Reaching a set density in Ba2SnPbO6 (P4/mmm) by adjusting the strain along [110] under uniaxial stress

This section searches for the strain along [110] under uniaxial stress at which Ba2SnPbO6 (P4/mmm) has a density of 7.740 g/cm³, within 0.004 g/cm³. The runs use PBEsol in VASP. Results are available for -1, -0.5, 0, +0.5 and +1 %, and nowhere in between.

The search opens with a run at -1 %, which gives 7.830 g/cm³. The value so far is too high. Since stretching a crystal usually lowers its density, the next run uses 0 %, which gives 7.785 g/cm³. The last two runs, joined by a straight line, point to about +1.00 %. The nearest setting available is +1 %, and it gives 7.741 g/cm³. That result is close enough to 7.740 g/cm³, and the search stops after three runs.